Among 8 crystals that contain magnesium, a crystal with an effective electron mass of 0.34 mₑ is sought, within a tolerance of 0.01 mₑ. Each candidate is calculated in turn, with AM05 in Quantum ESPRESSO 7.5. For each candidate, the band gap is available from earlier work and is summarised here.

| candidate | band gap (eV) |
|---|---|
| MgZn2BeTe4 (P3m1) | 1.7 |
| BaMg2Sb2 (P-3m1) | 0.8 |
| MgSe (rock salt) | 1.8 |
| MgTe (rock salt) | 0.5 |
| MgS (rock salt) | 2.7 |
| Mg2SiO4 (spinel) | 4.9 |
| Mg2GeO4 (spinel) | 3.2 |
| MgO (rock salt) | 4.6 |

For crystals that contain magnesium, previous results indicate that the effective electron mass is mostly larger when the band gap is larger. This is used to order the candidates.

The search began with Mg2GeO4. Its effective electron mass came out as 0.32 mₑ. As the value is too low, the search moved to a larger band gap, choosing MgO (4.6 eV). The calculation gave 0.34 mₑ. This identifies the crystal in question, and no further candidates were examined.